### Finding the biaxial strain in the (001) plane that gives Mg3Zn3Cd2O8 (Cm) a chosen strain normal to the plane

The question is at which biaxial strain in the (001) plane the strain normal to the plane of Mg3Zn3Cd2O8 (Cm) reaches −1.814 %, within 0.200 %. Calculations with SevenNet-0 in SevenNet answer it. Each run must use one of the settings -1.6, -0.8, +0.8 and +1.6 %.

A first calculation at −1.6 % yields 1.903 %. The value so far is too high. It is known that a crystal that is stretched in a plane usually gets thinner across it. The next setting is chosen on the side this points to. That setting is −0.8 %. It gives 0.957 %.

The last two runs define a straight line. It meets the target at about +1.54 %. At +1.6 %, the nearest setting, the value is −1.921 %. The result matches the target of −1.814 % within the tolerance. The search stops after three runs.